## Search among crystals that contain calcium for a given minimum optical phonon frequency

The question is which of 8 crystals that contain calcium has a minimum optical phonon frequency of 113 cm⁻¹, within 4 cm⁻¹. The minimum optical phonon frequency is calculated for one candidate at a time with PET-OMAD-S in UPET 0.3.1. The table below lists the mean atomic mass, already known, for each candidate.

| candidate | mean atomic mass (u) |
|---|---|
| CaHg2Bi2 (P-3m1) | 172 |
| CaAl2 (I4/mmm) | 31 |
| BaCaMg4As4 (P2/m) | 57 |
| CaHfPt2 (Amm2) | 152 |
| Ca2AsCl (R-3m) | 48 |
| CaMgC2N4 (C2/m) | 18 |
| CaRu2Ge2 (I4/mmm) | 77 |
| Ca3GeN (Pm-3m) | 41 |

Among crystals that contain calcium, a higher mean atomic mass has mostly gone with a lower minimum optical phonon frequency in earlier results. The choice of candidates follows this trend.

The search opens with BaCaMg4As4, which gives 82 cm⁻¹.

Too low. Next comes CaMgC2N4, whose mean atomic mass is lower, at 18 u, and its result is 168 cm⁻¹.

Drawing a straight line through the two latest results gives a mean atomic mass of about 43 u. Among the remaining crystals, Ca3GeN (41 u) is nearest, with a result of 116 cm⁻¹.

Its value matches the target of 113 cm⁻¹ within the tolerance, so the search ends here.